We run the unnamed code with r2SCAN at several values of the pressure until the product of resistivity and mean free path of Nb (bcc) lies within 0.009 ×10⁻¹⁶ Ω m² of 3.913 ×10⁻¹⁶ Ω m². The setup permits runs at 0, 3, 6 and 12 GPa. No intermediate or further settings enter the calculation.

The first run, at 6 GPa, gives 3.875 ×10⁻¹⁶ Ω m². We are below the target and do not yet know the direction, so we probe 0 GPa. The result is 3.966 ×10⁻¹⁶ Ω m².

Drawing a straight line through the last two results, we expect the target at about 3.5 GPa. The run at 3 GPa, the nearest setting, yields 3.914 ×10⁻¹⁶ Ω m². With this result inside the tolerance around the target of 3.913 ×10⁻¹⁶ Ω m², the search concludes after three runs.